Finding a set mean nearest-neighbour distance among crystals that contain nickel

This search covers 11 crystals that contain nickel. The target mean nearest-neighbour distance is 2.44 Å, within 0.02 Å. Candidates are calculated one after the other with MACE-MPA-0 in MACE 0.3.16.

The candidates, with their known mean atomic mass:

| candidate | structure | mean atomic mass (u) |
|---|---|---|
| Ni4N | P-43m | 50 |
| NiGe2 | Cmce | 68 |
| Fe4CoNi4Pt | Pm | 71 |
| In2Ni3Sb2 | Cm | 93 |
| NiCu2Pd3Sn2 | Pmmm | 93 |
| HfNb2NiSi4 | Pm | 67 |
| Ni3Sb | Fm-3m | 74 |
| ZnInNiBi | P3m1 | 112 |
| Ni3Pb2Se2 | R-3m | 107 |
| Ga2NiAg | Amm2 | 77 |
| LaScNiO4 | I4mm | 44 |

The choice uses a trend seen before in crystals that contain nickel. Crystals of this kind with a higher mean atomic mass mostly have a larger mean nearest-neighbour distance.

First candidate: ZnInNiBi. Its mean nearest-neighbour distance comes out at 2.59 Å. Above the target. Next candidate: Ni3Pb2Se2, with a lower mean atomic mass of 107 u. Result: 2.48 Å. The result is too high. Next is a crystal with a lower mean atomic mass: In2Ni3Sb2, with 93 u. It gives 2.60 Å. The result of In2Ni3Sb2 contradicts the rule of thumb. It lies further from the target. The mean atomic mass is not the only factor. The search goes on. Since the result is above the target, we turn to a crystal with a lower mean atomic mass, namely Ga2NiAg (77 u). It gives 2.51 Å. A linear estimate places the target near a mean atomic mass of 65 u. The next candidate is HfNb2NiSi4 (67 u), the closest of those remaining, with a result of 2.44 Å. This crystal meets the target. The search is complete.